This search targets a maximum zone-centre phonon frequency without LO shift of 218.2 cm⁻¹, within 20.0 cm⁻¹, among 14 crystals of space group I4/mmm. Each candidate is calculated separately with PET-OMAD-S in UPET 0.3.1.

The candidates and their volume per atom, as obtained in earlier calculations, are:

| candidate | volume per atom (Å³) |
|---|---|
| MgSn2SeS2 | 22.774 |
| TaAu2 | 16.864 |
| HfPd2 | 16.487 |
| BaCaPd4P4 | 17.596 |
| Na2Mg5Sn3 | 25.374 |
| Y2Sc2BN5 | 12.009 |
| V2Al | 13.856 |
| BaRh2P2 | 19.212 |
| Ti2NbN3 | 9.738 |
| V2Ga | 13.511 |
| Zn3Te2Se | 21.403 |
| V2In | 15.565 |
| ZrHf2C3 | 12.410 |
| BaCu2Se2 | 20.670 |

For crystals of space group I4/mmm, a lower maximum zone-centre phonon frequency without LO shift has mostly been found together with a larger volume per atom, and the selection relies on this.

Starting with TaAu2, we obtain a maximum zone-centre phonon frequency without LO shift of 159.3 cm⁻¹.

The value is too low. Next comes V2In, with a smaller volume per atom of 15.565 Å³, giving 277.4 cm⁻¹.

Since the value lies above the target, we choose HfPd2, a crystal with a larger volume per atom (16.487 Å³). It returns 187.6 cm⁻¹.

No remaining candidate has a volume per atom in the expected range of 15.565 Å³ to 16.487 Å³, a range that follows from the results and the search rule together. The search therefore stops after three runs. The closest result is 187.6 cm⁻¹, for HfPd2.